This search looks for the share of S replaced by Se at which the electronic permittivity of LiGaS2 (I-42d) comes to 6.003, within 0.040. Each run uses PBEsol in the unnamed code. Only the values 25, 50, 75 and 100 % can be sampled in the calculations.

We start at 75 %. The result is 5.779. The value is too low. With one run, the direction is not yet known. A second run at 25 % gives 5.293. A linear estimate from the last two runs puts the target near 98 %. The closest setting is 100 %. It gives 5.999. This is within the tolerance of the target. The search ends here.

The following table gives all runs above, in the sequence in which they were made.

| share replaced (%) | electronic relative permittivity |
|---|---|
| 75 | 5.779 |
| 25 | 5.293 |
| 100 | 5.999 |